**Finding the strain along [001] under uniaxial stress at which GaInN2 (Cm) reaches a target minimum direct gap**

I ask at which strain along [001] under uniaxial stress the minimum direct gap of GaInN2 (Cm) reaches 0.39 eV, within 0.01 eV, and answer this with PBEsol calculations in Quantum ESPRESSO. I could only run calculations at -3, -1.5, 0, +1.5 and +3 %, so the answer is restricted to these settings.

I start at 0 % and obtain 0.58 eV. Since the result is too high and one run does not indicate the direction, I add a run at +1.5 %, which gives 0.49 eV.

Drawing a straight line through the two most recent results, I place the target at about +3.2 %. The calculation at +3 %, the closest setting available, yields 0.39 eV. This is close enough to 0.39 eV to meet the tolerance, and I stopped there.